### Screening of crystals that contain arsenic for a set maximum atomic spin moment

Among 12 crystals that contain arsenic, a crystal with a maximum atomic spin moment of 2.73 μB, within 0.10 μB, is sought. Each maximum atomic spin moment comes from a PBE+U calculation in VASP 6.6.1, done one candidate after another. Earlier calculations give the volume per atom for each candidate, as listed below.

| candidate | volume per atom (Å³) |
|---|---|
| MnGa2As3O12 (C2) | 15.11 |
| LiCoAsO4 (Pnma) | 11.30 |
| Gd2Cu4Au2As5 (I4/mmm) | 18.73 |
| EuNiAs (P6_3/mmc) | 21.24 |
| Eu2Fe4AsP3 (Amm2) | 16.47 |
| FeSnAs2O8 (C2/m) | 13.31 |
| CaFe2As2O8 (P1) | 14.87 |
| Al2Fe2As2O9 (Pbam) | 12.80 |
| Mn2FeAs2O8 (P2_1/c) | 15.01 |
| Fe2As2O7 (C2/m) | 12.79 |
| GdPt3IrAs6 (C2/c) | 19.84 |
| Gd3Ag2As3 (P6_3/mmc) | 23.25 |

Guiding the choice here is a trend from earlier results for crystals that contain arsenic, in which a larger volume per atom mostly comes with a larger maximum atomic spin moment.

Al2Fe2As2O9 is the first candidate. Its maximum atomic spin moment is 4.31 μB. LiCoAsO4 follows, as its volume per atom of 11.30 Å³ is smaller and the last result was too high. The result is 2.72 μB. Here the result falls within the tolerance, identifying this crystal as the one looked for.